**The maximum zone-centre phonon frequency without LO shift of NbN (WC type) as a function of biaxial strain in the (11-20) plane, with a search for a target value**

Here I determine, with PBEsol calculations in VASP 6.6.1, the biaxial strain in the (11-20) plane at which NbN (WC type) has a maximum zone-centre phonon frequency without LO shift of 568.4 cm⁻¹ within 4.0 cm⁻¹. The available settings are -2, -1, 0, +1 and +2 %, and I have no runs between them.

The run at 0 % comes first and gives 547.8 cm⁻¹.

That is too low, and from one run I cannot tell which way to go, so I make a second run at -1 %. It gives 570.9 cm⁻¹. It meets the target of 568.4 cm⁻¹ within the tolerance, so I made no further runs.